Calculations with the unnamed plane-wave code at the r2SCAN+SOC level were carried out candidate by candidate to find which of 11 crystals with the cubic perovskite structure has a band gap of 4.38 eV within 0.20 eV.

For every candidate, the mean atomic mass was available beforehand and is given below.

```
candidate  mean atomic mass (u)
KTaO3                        54
BaSnO3                       61
CsPbI3                      144
CsCdF3                       60
CsCaF3                       46
LaAlO3                       43
CsPbCl3                      89
CsSnI3                      126
CsHgCl3                      88
SrHfO3                       63
TlCdF3                       75
```

Since earlier results for crystals with the cubic perovskite structure show that a higher mean atomic mass mostly goes with a smaller band gap, the candidates are chosen with this in mind.

The first candidate is CsPbCl3, with a calculated band gap of 1.01 eV. As the result is too low, CsCaF3 was taken next because of its lower mean atomic mass, 46 u, and it gives 8.01 eV. On a linear estimate from the two most recent results, the target corresponds to a mean atomic mass near 68 u. The closest remaining candidate is SrHfO3, at 63 u. Its result is 4.29 eV. As this value agrees with 4.38 eV within the tolerance, this is the crystal sought, and the search ends here.